We have 12 crystals of space group P-43m to choose from. We want one with a band gap of 3.370 eV, give or take 0.100 eV. Each candidate is calculated in turn with LDA in SIESTA 5.4.2. The structures used here come from an earlier relaxation with PBEsol. For each candidate we already know the mean atomic mass. The table lists it.

| candidate | mean atomic mass (u) |
|---|---|
| CsRb7O4 | 66.27 |
| Nb4Ge3C | 75.19 |
| AlB3N4 | 14.43 |
| Nb3VFe4Sb4 | 86.67 |
| MnInNiAu | 106.36 |
| Ga3AlN4 | 36.52 |
| NbV3Fe4Sb4 | 79.68 |
| Al3GaP4 | 34.32 |
| W3SiC4 | 78.46 |
| Ge3Sn4C | 88.09 |
| SiSn3C4 | 54.03 |
| TaCu3Se4 | 85.93 |

We can lean on earlier results for crystals of space group P-43m. In those, crystals with a higher mean atomic mass mostly had a smaller band gap. The choice follows this trend.

We start with W3SiC4. The result is 0.000 eV.

That is too low. So next we pick a crystal with a lower mean atomic mass: AlB3N4, at 14.43 u. It gives 3.535 eV.

The result is too high. We move to a higher mean atomic mass and take Al3GaP4 (34.32 u). It gives 1.471 eV.

So far the results point to a window. The wanted crystal should have its mean atomic mass between 14.43 u and 34.32 u. That follows from the data and from the rule we searched by. But no untried candidate sits in that window, so the search closes empty. Closest so far: AlB3N4, with 3.535 eV.